## Search among crystals of three elements for a crystal with a specified formation energy

Among 9 crystals of three elements, the aim was to find one with a formation energy of −1.25 eV/atom within 0.10 eV/atom. The formation energy was calculated for one candidate at a time with SevenNet-0 in SevenNet 0.13.0.

The table below gives the mean nearest-neighbour distance for each candidate, as obtained in previous calculations.

```
candidate,mean nearest-neighbour distance (Å)
In5Ag4Au3 (Cm),2.84
FeCoPd2 (Pmmm),2.66
LiTaO3 (R3c),1.96
HfSi5N8 (Pm),1.76
ZrHf3O8 (P-4m2),2.07
TiHgN2 (P3m1),1.95
Al3Co2Ag (Cm),2.46
Th8Cd3Cu (P422),3.11
Ti4NbN5 (R-3m),2.13
```

Earlier results for crystals of three elements had shown a tendency for those with a larger mean nearest-neighbour distance to have a higher formation energy as well, and the search made use of this. Starting with FeCoPd2, we obtained 0.03 eV/atom. As the last result was too high, the search moved to a smaller mean nearest-neighbour distance and took Ti4NbN5 (2.13 Å), giving −1.63 eV/atom. The result was too low, so a crystal with a larger mean nearest-neighbour distance was chosen next: Al3Co2Ag, with a mean nearest-neighbour distance of 2.46 Å. It gave −0.28 eV/atom. No further candidate was calculated. Taken together, the results and the search rule indicated mean nearest-neighbour distance between 2.13 Å and 2.46 Å for the wanted crystal, yet no untried candidate had a value there. Of all the results, that of Ti4NbN5 came closest, with −1.63 eV/atom.